**Tuning the in-plane stress of Ti2BrN (P-6m2) by biaxial strain in the (0001) plane**

At which biaxial strain in the (0001) plane does the in-plane stress of Ti2BrN (P-6m2) come to -8.4 GPa, to within 0.7 GPa? Calculations with PBEsol in VASP 6.6.1 are used to find out. Permitted settings for the runs: -2, -1, +1 and +2 %.

Run 1 at +2 % gives 6.7 GPa. The current result is too high. Since more stretching needs more tensile stress, the next run uses +1 %, on the side this indicates. It gives 3.5 GPa. A straight line through the last two runs reaches the target at about -2.7 %. The nearest available setting is -2 %, which gives -8.0 GPa. This is within the tolerance, and the search ends.